Screening sheets that contain hafnium for a given work function

Question: which of 12 sheets that contain hafnium reaches a work function of 5.03 eV, within 0.03 eV? I compute candidates one by one using PBE+D3(BJ) in VASP.

I start from the mean nearest-neighbour distances of the candidates, which earlier calculations provide:

| candidate | form | mean nearest-neighbour distance (Å) |
|---|---|---|
| ZrHf2Te3Se3 | single layer | 2.736 |
| ZrHfSe6 | 2 layers | 2.574 |
| ZrHfNbTe6 | 2 layers | 2.837 |
| HfTiTe2Se2 | 2 layers | 2.659 |
| Hf3TaSe7S | 2 layers | 2.585 |
| ZrHfTi2Se8 | 2 layers | 2.585 |
| Hf2TiSe6 | 2 layers | 2.606 |
| Hf3TaSe8 | single layer | 2.639 |
| ZrHfTiSe6 | 2 layers | 2.611 |
| HfNbSe4 | 3 layers | 2.618 |
| HfTaTe2S2 | 2 layers | 2.599 |
| ZrHfTaSe6 | single layer | 2.628 |

For sheets that contain hafnium, earlier results show mean nearest-neighbour distance and work function mostly moving in opposite directions: a larger mean nearest-neighbour distance usually means a smaller work function. I pick candidates accordingly. The first candidate is Hf3TaSe8, and its work function comes out as 4.98 eV. Since the value falls short, I move to a smaller mean nearest-neighbour distance and choose HfNbSe4 (2.618 Å). The result is 5.01 eV. That puts it within the tolerance of the target, so this is the crystal sought, found after two runs.